The effective hole mass of crystals that contain sulfur: a search for a wanted value

Here we search 10 crystals that contain sulfur for an effective hole mass of 0.13 mₑ, allowing 0.02 mₑ. The calculations use SCAN+rVV10 in VASP 6.6.1 and treat one candidate at a time.

Earlier calculations provide the band gap of every candidate, which we collect here.

| candidate | band gap (eV) |
|---|---|
| Mg4Te3S (Cm) | 2.38 |
| Bi4Te4SO (P2/m) | 0.33 |
| PdSnS (Pca2_1) | 0.33 |
| Al3CuAs2S2 (P-4m2) | 1.58 |
| ZrTiSe3S3 (Pm) | 0.73 |
| HgSnS2 (P3m1) | 0.49 |
| CuAg2PS4 (I-4) | 1.56 |
| YInSeS (R3m) | 1.28 |
| SrMnSO6 (P312) | 1.87 |
| MgCd3Se2S2 (R3m) | 1.27 |

The choice is guided by what earlier results show for crystals that contain sulfur. Within this group, a larger band gap mostly comes with a larger effective hole mass.

1. Our starting candidate is YInSeS. Its effective hole mass turns out to be 0.34 mₑ.
2. This is too high, so we turn to a crystal with a smaller band gap: MgCd3Se2S2, whose band gap is 1.27 eV. It gives 0.36 mₑ.
3. Against our rule of thumb, MgCd3Se2S2 takes us away from the target. Other factors besides the band gap must matter, and we proceed with the search. We are above the target, and a crystal with a smaller band gap comes next: ZrTiSe3S3, at 0.73 eV. Its result is 0.53 mₑ.
4. This result for ZrTiSe3S3 lies further from the target, which the rule of thumb did not predict. So the band gap is only part of the picture, and we carry on. Since the value is too high, the next candidate should have a smaller band gap. We take Bi4Te4SO, with 0.33 eV, which gives 0.12 mₑ.

This crystal is the one we were looking for, so the search ends here.